## Share of Cl replaced by I and the density of LiCl (rock salt)

Sought here is the share of Cl replaced by I at which LiCl (rock salt) attains a density of 2.2 g/cm³, within 0.1 g/cm³, as calculated with PBEsol in Quantum ESPRESSO. Runs are restricted to 0, 25, 50, 75 and 100 %, and no intermediate settings can be computed.

Starting at 75 %, the calculation yields 3.9 g/cm³. Too high so far. A single run cannot show the direction, so the next run is at 25 %, which gives 2.8 g/cm³. The last step went the right way but not far enough, so the next run is at 0 %, further on. It gives 2.2 g/cm³. With this, the search is complete after three runs.